This section searches for the biaxial strain in the (010) plane that brings the minimum optical phonon frequency of TiGeO4 (Cmmm) to 134 cm⁻¹, to within 6 cm⁻¹, using PBEsol calculations in VASP. Only the settings -0.5, 0, +0.5 and +1 % are available for runs.

The first run, at 0 %, gives 111 cm⁻¹. This is too low. With only one run, the direction is not yet known, so a second run is made at +1 %. It gives 23 cm⁻¹. The value moved away from the target, so the search turns to -0.5 %, on the other side, which gives 133 cm⁻¹. This is within the tolerance of the target, so the search ends after three runs.